This memo reports a search for the biaxial strain in the (11-20) plane at which MgZn3O4 (P3m1) has a mean nearest-neighbour distance of 1.9852 Å, to within 0.0008 Å. All runs use MACE-MPA-0 in MACE. Runs are available only at -3.6, -2.4, -1.2 and 0 %.

At −3.6 %, the starting point, the result is 1.9821 Å. At this stage the value is too low. Given that stretching a crystal usually moves its atoms apart, −2.4 % is the setting to try. It returns 1.9856 Å. That is within tolerance of the target, so the search stops here. An exact value of 1.9852 Å would correspond to roughly −2.54 %, interpolated between runs.